At what share of O replaced by N does the density of states near the Fermi level of NiAg2O2 (R-3m) come to 0.32 states/eV per atom, within 0.01 states/eV per atom? To answer this, we ran calculations with mBEEF in VASP at a sequence of settings. The geometries entering these calculations come from an earlier relaxation with PBEsol. The calculations could only be carried out at 0, 7.14, 12.5 and 25 %, so the answer has to be read from these settings.

The search opened with a run at 25 %, which gave 0.25 states/eV per atom. Since the first result was too low and had come from a setting at the edge of the range, every remaining candidate lay on a single side of it. The search moved to 7.14 %, and this run gave 0.32 states/eV per atom. The result matches the target of 0.32 states/eV per atom within the tolerance, and with two runs made the search was finished.